This search covers 15 crystals of space group I-4. The target is an effective electron mass of 0.537 mₑ, within 0.070 mₑ. We run r2SCAN in VASP for one candidate at a time.

Earlier calculations provide one more number per candidate, the band gap. See the table.

| candidate | band gap (eV) |
|---|---|
| HfSi2SnO8 | 3.8 |
| Zn4SiSnO8 | 2.3 |
| SiGePb2O8 | 0.2 |
| SiGeSn2O8 | 2.4 |
| ScHf2TaO8 | 4.2 |
| Sc2TaVO8 | 2.8 |
| YAlIn2N4 | 1.5 |
| CaZrTiPbO6 | 2.9 |
| KLaZrSnO6 | 4.5 |
| InCu2BSe4 | 1.0 |
| SiSnPb2As4 | 0.3 |
| InB4Sb4P | 0.9 |
| ZnCuAgSiSe4 | 0.7 |
| Zn2AlPN4 | 3.5 |
| ZnAgPO4 | 2.1 |

Which candidate comes next? For crystals of space group I-4, earlier results help. A larger band gap there mostly means a larger effective electron mass. The first candidate is Zn2AlPN4. The calculation gives 0.346 mₑ. This is too low. So we pick a crystal with a larger band gap: HfSi2SnO8, with 3.8 eV. It gives 0.494 mₑ. This matches the target of 0.537 mₑ. The search ends here.